## Formation energy of crystals of space group Fd-3m: locating a target value

Among 14 crystals of space group Fd-3m, we look for one with a formation energy of -2.99 eV/atom, to within 0.10 eV/atom. Candidates are calculated one after another with PBEsol in GPAW 26.7.0. Previous calculations provide the mean nearest-neighbour distance of all candidates. They are collected in the following table.

| candidate | mean nearest-neighbour distance (Å) |
|---|---|
| La2Ti2O7 | 2.057 |
| Fe3S4 | 2.145 |
| RuW | 2.743 |
| Fe3C4 | 1.840 |
| ZrTaC2 | 2.254 |
| MnS2 | 2.308 |
| La2AsN | 2.773 |
| SiO2 | 1.618 |
| In3Te4 | 2.875 |
| CsW2O6 | 2.075 |
| NaTl | 3.225 |
| Lu2Zr2O7 | 2.113 |
| Ge2Bi2O7 | 2.014 |
| TiO2 | 1.808 |

In earlier results for crystals of space group Fd-3m, the mean nearest-neighbour distance and the formation energy mostly rise together: a larger mean nearest-neighbour distance, a higher formation energy. This trend guides the search among the candidates.

NaTl is calculated first and gives -0.14 eV/atom. The last result is too high, so the next candidate has a smaller mean nearest-neighbour distance: MnS2, with 2.308 Å. It gives -0.58 eV/atom. Since the value exceeds the target, we move to a smaller mean nearest-neighbour distance and take TiO2, whose mean nearest-neighbour distance is 1.808 Å. The result is -2.99 eV/atom. The tolerance is met, and the search ends with this crystal.